The aim is to identify the biaxial strain in the (100) plane for which BaZr2PbO6 (Pmm2) exhibits a minimum direct gap of 4.86 eV within 0.01 eV. The calculations employ HSE06 as implemented in VASP 6.6.1. Structural relaxation preceded the present calculations and was carried out with PBEsol. Runs could be performed exclusively at -1.5, 0, +1.5 and +3 %, and no intermediate settings were considered.

The first run, at 0 %, gives 5.05 eV. Because the value is too high and one run alone does not reveal which way to proceed, a second calculation at +1.5 % is carried out. It returns 4.97 eV. The straight line through the preceding two runs meets the target at roughly +3.6 %. At the nearest available setting, +3 %, the result is 4.86 eV. This value lies within the tolerance, and the search therefore ends after three runs.